Using PET-OMAD-S+D3(BJ) in UPET, we compute the formation energy of 13 crystals that contain indium one by one until a candidate reaches −0.0989 eV/atom within 0.0200 eV/atom. We list the mean nearest-neighbour distance of all candidates, taken from earlier calculations, in the table below.

\begin{tabular}{lrr}
\hline
candidate & structure & mean nearest-neighbour distance (Å) \\
\hline
GaInSb2 & P3m1 & 2.68 \\
Al2InN3 & R3 & 1.92 \\
GaIn2N3 & Imm2 & 2.01 \\
Al2GaIn2As5 & R3m & 2.48 \\
Al4In3As6N & R3m & 2.39 \\
AlGaIn2N4 & R3m & 1.96 \\
AlIn3As2P2 & Fmm2 & 2.44 \\
InPS4 & I-4 & 2.12 \\
Al3GaIn2Sb2As4 & C2 & 2.51 \\
AlInSbP & Pm & 2.49 \\
YGa2InN4 & R3m & 2.21 \\
In6SbAsP4 & Cm & 2.55 \\
ScGa2In3N6 & C2/m & 2.17 \\
\hline
\end{tabular}

Among crystals that contain indium, earlier results indicate that the mean nearest-neighbour distance and the formation energy mostly rise together, with a larger mean nearest-neighbour distance pointing to a higher formation energy. This guides the search.

The search begins with Al2GaIn2As5, which yields −0.2231 eV/atom. This is too low, so we turn to a crystal with a larger mean nearest-neighbour distance: In6SbAsP4, with a mean nearest-neighbour distance of 2.55 Å, gives −0.1065 eV/atom. With this result inside the tolerance, the search identifies this crystal and concludes after two runs.